## The biaxial strain in the (10-10) plane at which CdPbSeS (R3m) reaches a given minimum direct gap

For CdPbSeS (R3m), the minimum direct gap should be 1.278 eV, within 0.006 eV. Which biaxial strain in the (10-10) plane gives this? r2SCAN calculations in VASP are used to find out. The geometries used here were relaxed with another method, PBEsol. We can run the calculation at -2, -1, 0, +1 and +2 % only.

At 0 %, the first run gives 1.298 eV.

This is above the target. With only one run, the direction is unclear. So we also run at −1 %. The result is 1.267 eV. The target 1.278 eV lies between the results for −1 % and 0 %. Neither result is within the tolerance. The closest is −1 %, with 1.267 eV. A straight line between the two results reaches the target at about −0.6 %.